Which strain along [001] under uniaxial stress brings the effective hole mass of ThTi2O6 (C2/m) to its target value

Using r2SCAN in the unnamed plane-wave code, we searched for the strain along [001] under uniaxial stress that brings the effective hole mass of ThTi2O6 (C2/m) to 1.390 mₑ, with a tolerance of 0.008 mₑ. Only the settings 0, +1, +2 and +3 % were available for runs, and no values between them have been computed.

At 0 %, the first calculation returned 1.281 mₑ. After the first run, made at an extreme of the range, came out too low, the direction of the search was fixed, and the following run at +2 % produced 1.385 mₑ. Since this is within the tolerance, the search was complete.